### A search over biaxial strain in the (111) plane for a given mean nearest-neighbour distance in Nb3Sn (Cu3Au type)

At what biaxial strain in the (111) plane does the mean nearest-neighbour distance of Nb3Sn (Cu3Au type) come to 2.9641 Å, within 0.0020 Å? Calculations with PW91 in SIESTA 5.4.2 will settle this. We should keep in mind that runs can only be made at the following settings: -1.5, -1, -0.5 and 0 %.

Starting at 0 %, we find 2.9939 Å. The value so far is too high. Since stretching a crystal usually moves its atoms apart, the next setting should lie on the side this indicates, and so we take −0.5 %, which gives 2.9790 Å. Treating the last two runs as lying on a straight line, the target falls at about −1.00 %. At −1 %, the nearest available setting, we find 2.9641 Å. That lies within the tolerance of the target, so the search ends here.